# Mg2Zn3CdO6 (P3m1): finding the biaxial strain in the (0001) plane that gives the wanted density

For Mg2Zn3CdO6 (P3m1), which biaxial strain in the (0001) plane gives a density of 4.760 g/cm³? A result within 0.008 g/cm³ counts. We find out with MACE-MPA-0 in MACE. Keep the available settings in mind. They are 0, +1, +2 and +3 %, and nothing in between.

At 0 %, the first run gives 4.822 g/cm³. The last value was too high. Since stretching a crystal usually lowers its density, the right move is toward +1 %. The result there is 4.775 g/cm³.

Right direction, not far enough. We continue to +3 % and get 4.696 g/cm³. The results at +1 % and +3 % fall on either side of the target. We try +2 %, which lies between them, and get 4.734 g/cm³. The target of 4.760 g/cm³ is bracketed by +1 % and +2 %, which are neighbouring settings. Both results still fall outside the tolerance. We report +1 % as the closest, with 4.775 g/cm³. If we draw a straight line between the two results, the target sits at about +1.4 %.